We search 11 films that contain tellurium for a crystal whose electron affinity is 3.94 eV to within 0.05 eV. Each candidate is calculated separately with WC, using SIESTA. The structures were not relaxed with the method used for these calculations. They come from an earlier relaxation with PBE.

For each candidate, the band gap is available from earlier calculations:

```
candidate,crystal structure,film,band gap (eV)
MgZnCdTe3(11-20),P3m1,4.5 Å,2.561
HfReTe2S2(110),Imm2,10.5 Å,0.208
HgTe(10-10),P3_221,17.8 Å,0.906
MgCd2Te2Se(11-20),P3m1,9.1 Å,1.786
MgCd4TeS4(100),I-4m2,4.3 Å,1.823
Zn5Te3Se2(11-20),R3m,8.5 Å,1.903
ZnCdTe2(11-20),P3m1,11.3 Å,1.612
AgSnTeSe(11-20),R3m,8.4 Å,0.231
K2SiPbTe4(010),C2/m,4.2 Å,1.748
Ge2SnTe2S(010),Cm,4.2 Å,1.021
Cd3Hg2Te4Se(100),I-4m2,4.6 Å,1.720
```

Earlier results for films that contain tellurium show that those with a larger band gap mostly have a smaller electron affinity, and we use this to guide the choice.

Starting with MgZnCdTe3(11-20), we obtain 3.13 eV. This is too low, so we move to a crystal with a smaller band gap: ZnCdTe2(11-20), with 1.612 eV. It gives 3.75 eV. The result lies below the target, so we pick Ge2SnTe2S(010), whose band gap of 1.021 eV is smaller. Its result is 3.81 eV. Because the last result is too low, the next choice is HgTe(10-10), a crystal with a smaller band gap (0.906 eV). It gives 3.92 eV. This crystal therefore meets the target of 3.94 eV, and the search is complete.